Which biaxial strain in the (001) plane puts the density of CoSi2 (fluorite) at 5.04 g/cm³, allowing 0.01 g/cm³ either way? Runs with PBEsol in Quantum ESPRESSO provide the answer. The calculations could be run only at -1.5, -0.75, 0, +0.75 and +1.5 %.

At 0 %, the first calculation yields 5.10 g/cm³. The value stands too high at this point. Because stretching a crystal usually lowers its density, the right move is clear. The search goes to +1.5 %. There it finds 5.04 g/cm³. It lies within the tolerance of the target. No further run is needed.